For WMo6C7 (P-6m2), runs with PBEsol in GPAW search for the pressure that brings the volume per atom to 10.01 Å³, within 0.01 Å³. Runs are possible only at 0, 2, 4 and 6 GPa.

The search begins at 0 GPa, with a result of 10.16 Å³. So far the result is too high. Because pressure lowers the volume per atom, the search turns to 4 GPa. The run there gives 10.05 Å³. By a linear estimate, the target lies at about 5.5 GPa. Running at the nearest setting, 6 GPa, yields 10.00 Å³. The target of 10.01 Å³ is met within the tolerance, and the search is complete after three runs.